**Finding a crystal with a set surface energy among films that contain copper**

One of 12 films that contain copper is wanted whose surface energy is 1.33 J/m² within 0.04 J/m². The surface energy comes from EAM runs in LAMMPS, one crystal per run. The mean nearest-neighbour distance of each candidate is known from earlier calculations:

```
candidate     crystal structure    film  mean nearest-neighbour distance (Å)
NiCu4Ag(010)                 Cm   7.4 Å                                 2.53
CoCu5Pt(010)                 Cm   3.9 Å                                 2.49
NiCu2Pt(010)                 Cm   5.3 Å                                 2.49
AlCu3(111)           Cu3Au type   4.3 Å                                 2.52
TiCu(110)                P4/nmm   8.8 Å                                 2.60
Al7Cu(010)                 Cmmm  17.3 Å                                 2.65
CoCu(11-20)                R-3m   6.1 Å                                 2.48
Cu2Ag(10-10)              P-3m1   9.3 Å                                 2.54
AlCu(11-20)             WC type   5.6 Å                                 2.58
Zr2Cu(110)               I4/mmm   4.5 Å                                 2.74
CoCu2(11-20)          CdI2 type   6.2 Å                                 2.48
FeCu4(10-11)               R-3m   8.8 Å                                 2.50
```

Earlier results for films that contain copper show that those with a larger mean nearest-neighbour distance mostly have a lower surface energy. This guides the choice of candidates. We start with CoCu(11-20) and obtain 1.99 J/m². Since that is too high, TiCu(110), with a larger mean nearest-neighbour distance of 2.60 Å, is next. Result: 1.51 J/m². A straight line through the last two results puts the target at a mean nearest-neighbour distance of about 2.65 Å. Nearest among the rest is Al7Cu(010) (2.65 Å), which gives 1.06 J/m². The search stops here. To reach the target of 1.33 J/m², the crystal should have a mean nearest-neighbour distance between 2.60 Å and 2.65 Å. No untried candidate lies in this window. The nearest value came from TiCu(110): 1.51 J/m².